Here the task was to find, among 13 crystals that contain gallium, a crystal with a band gap of 4.777 eV (tolerance 0.100 eV). We worked through them one by one with HSEsol calculations in VASP. All the crystal structures had been relaxed beforehand with r2SCAN, and those were the structures the calculations used.

This was the mean atomic mass we already knew for each candidate:

| candidate | mean atomic mass (u) |
|---|---|
| Al2Ga3InAs3N3 (P31m) | 54 |
| GaAs (wurtzite) | 72 |
| AlGa4P5 (R3m) | 46 |
| GaInO3 (P6_3/mmc) | 47 |
| GaRu (CsCl type) | 85 |
| Ga2AsP (R3m) | 61 |
| AlGa2SbAs2 (P3m1) | 73 |
| AlGaRh2 (Heusler) | 76 |
| GaInS3 (P6_3/mmc) | 56 |
| AlGaIn2AsP3 (Amm2) | 62 |
| Sc2GaInO6 (R3) | 37 |
| Y2ScGaN4 (Pm) | 44 |
| Al2GaB3As6 (P3m1) | 50 |

Earlier results for crystals that contain gallium showed that those with a higher mean atomic mass mostly had a smaller band gap. We used that to guide the choice.

1. We picked Ga2AsP to start with, and it came out at 1.807 eV.
2. To bring the value up, the next pick had a lower mean atomic mass. It was Sc2GaInO6, whose mean atomic mass was 37 u, and the result was 4.787 eV.

So this crystal was the one, and the search ended.